Here the goal is a minimum direct gap of 0.92 eV, to within 0.05 eV, and the candidates are 14 films that contain phosphorus. Using PBE in GPAW 26.7.0, we calculate them one at a time.

Earlier calculations already give the mean nearest-neighbour distance of each candidate, as listed below.

```
candidate	crystal structure	film	mean nearest-neighbour distance (Å)
BeGeAsP(11-20)	R3m	7.6 Å	2.2343
Li4CdP2(11-20)	R-3m	8.7 Å	2.4428
LiP5(100)	Pna2_1	10.5 Å	2.2755
In2PN(11-20)	P3m1	3.9 Å	2.1731
AlInP2(11-20)	R3m	4.1 Å	2.3667
In4SbAsP2(11-20)	–	9 Å, As at the surface	2.6274
Al3BP4(010)	Cm	9.3 Å	2.1631
Sr3Ca6BiAs2P3(110)	–	9 Å, As at the surface	2.8926
BP(10-10)	wurtzite	8.3 Å	1.9094
In3As2P(11-20)	P3m1	6.5 Å	2.6117
GaAlP2(11-20)	P3m1	5.8 Å	2.3560
K3P(0001)	P6_3/mmc	20.3 Å	3.3386
CaCuP(11-20)	P6_3/mmc	4.0 Å	2.4361
B6As2PN3(10-10)	P31m	8.9 Å	1.6231
```

Previous results give us a rule of thumb for films that contain phosphorus. When their mean nearest-neighbour distance is larger, their minimum direct gap is mostly smaller, and this guides the choice. First up is In4SbAsP2(11-20), and its minimum direct gap is 0.83 eV. The result is below the target, so we turn to a crystal with a smaller mean nearest-neighbour distance, namely In3As2P(11-20) (2.6117 Å), which gives 0.90 eV. That matches the target of 0.92 eV, so this crystal is the one the search was after.